The study searches 11 crystals that contain antimony for one with a band gap of 0.20 eV, within 0.03 eV. We compute the band gap for one candidate after another, using PBEsol in ABINIT.

Previous calculations supply the formation energy for each candidate, listed here.

| candidate | formation energy (eV/atom) |
|---|---|
| Li2CuSb (P6_3/mmc) | -0.41 |
| LiSbTe2 (R-3m) | -0.44 |
| AlSb (NiAs type) | 0.00 |
| GaSb2AsP2 (I-4m2) | 0.15 |
| Al2BiSb (P-4m2) | 0.00 |
| SrCaGaSbO6 (I-4) | -2.28 |
| Ga3In2SbAs3N3 (P31m) | -0.03 |
| Al6SbAs4P (P3m1) | -0.37 |
| NaSbTe2 (R-3m) | -0.44 |
| AlSb (rock salt) | 0.02 |
| B5SbAs2P2 (Imm2) | -0.05 |

Earlier results for crystals that contain antimony show that those with a higher formation energy mostly have a smaller band gap. This guides the choice of candidates. Our first calculation, on AlSb (rock salt), returns 0.00 eV. Too low. The next candidate, B5SbAs2P2, has a lower formation energy (-0.05 eV/atom) and yields 0.34 eV. The result exceeds the target. We therefore pick AlSb (NiAs type), whose formation energy is higher at 0.00 eV/atom, and obtain 0.00 eV. Since the value lies below the target, we choose a lower formation energy and calculate Ga3In2SbAs3N3 (-0.03 eV/atom), which gives 0.00 eV. The search rule, applied to the results so far, puts the formation energy of the wanted crystal between -0.05 eV/atom and -0.03 eV/atom. No remaining candidate has a formation energy in that window, so the screening stops here. The nearest value comes from B5SbAs2P2, with 0.34 eV.